We want the pressure at which the mean nearest-neighbour distance of TiNbAlRu (F-43m) comes to 2.683 Å, give or take 0.002 Å, and we are finding it with PBEsol in VASP. We can carry out the calculations at 0, 2.5, 5, 7.5 and 10 GPa, and at no other settings.

We started at 0 GPa and got 2.718 Å.
So far the result is too high. Since pressure usually brings the atoms closer together, we moved to 5 GPa next, and that gave 2.694 Å.
Following a straight line through the last two runs, the target should be near 7.3 GPa. At 7.5 GPa, the nearest setting available, we get 2.683 Å.
We are now within the tolerance of the target, so no further runs are needed. In total the search took three runs.